## Finding the biaxial strain in the (001) plane that gives Fe3NiB2 (Fmm2) the wanted in-plane stress

We looked for the biaxial strain in the (001) plane at which the in-plane stress of Fe3NiB2 (Fmm2) comes to 6.483 GPa, give or take 0.800 GPa. All runs were done with LDA in VASP 6.6.1. Runs exist for -2, -1, +1 and +2 % and for no other settings.

A first calculation at -1 % comes out at -3.931 GPa. The value so far is too low. Since more stretching needs more tensile stress, the next setting to try is +1 %, which gives 3.408 GPa.

A straight line through the last two runs reaches the target at about +1.8 %. The nearest available setting is +2 %, which gives 6.877 GPa. This is close enough to the target of 6.483 GPa, and the search ends after three runs.